**Thickness of a hydrogen-capped film with (110) faces needed for a chosen electron affinity in Si (Ia-3)**

I want the thickness of a hydrogen-capped film with (110) faces at which the electron affinity of Si (Ia-3) reaches 3.47 eV, within 0.04 eV. I calculate it with RPBE in GPAW 26.7.0. I relaxed all crystal structures with PBE before these calculations. I can only run the calculation at 7.1, 9.4, 11.8 and 14.1 Å.

First run, at 9.4 Å: 3.92 eV. The value is too high, and one run gives no direction. Second run at 14.1 Å: 4.21 eV. Further from the target than before. I switch sides and run 7.1 Å, which gives 3.50 eV. This is close enough to 3.47 eV. The search ends after three runs.